At which pressure does the mean nearest-neighbour distance of ScN (rock salt) reach 2.2474 Å, within 0.0010 Å? I answer this question with calculations using r2SCAN in VASP. The available data are limited to the settings 0, 2, 4 and 6 GPa.

I started the search at 0 GPa, where the value comes out as 2.2550 Å. The search has so far produced a value that is too high. As pressure usually brings the atoms closer together, the setting to try next is 2 GPa. Its result is 2.2480 Å. This lies within the tolerance of the target, so I end the search here, after two runs.